Finding a crystal with a given band gap among crystals of space group P-4m2

The question is which of 16 crystals of space group P-4m2 has a band gap of 1.289 eV within 0.100 eV. To answer it, we calculate the band gap with PBEsol in FLEUR, taking the candidates one by one. The crystal structures used here had been relaxed beforehand with LDA. The mean atomic mass of each candidate is known beforehand and is listed below.

```
candidate  mean atomic mass (u)
ZnCdTe2                     108
Li2Zn2AsP                    42
GaInP2                       62
MnZnTe2                      94
LuNbO4                       55
HgCdSe2                     118
In2SbAs                     107
ZnCuO2                       40
ZnHg3Te4                    147
SiSnC2                       43
YNbO4                        41
LaNbO4                       49
TaAlO4                       45
Tl2BiSb                     185
GaInAs2                      84
ZrHfO4                       56
```

Among crystals of space group P-4m2, a higher mean atomic mass has mostly gone together with a smaller band gap in earlier results. We use this trend to decide which candidate to try next.

Beginning with HgCdSe2, we find a band gap of 0.000 eV. Since the value is too low, the search turns to a lower mean atomic mass, choosing GaInP2 (62 u). It gives 1.033 eV. The straight line through the two most recent results reaches the target at a mean atomic mass of about 48 u. Choosing the nearest remaining crystal, LaNbO4 with 49 u, we find 1.371 eV. The result lies close enough to the target of 1.289 eV, and this crystal is therefore the one sought.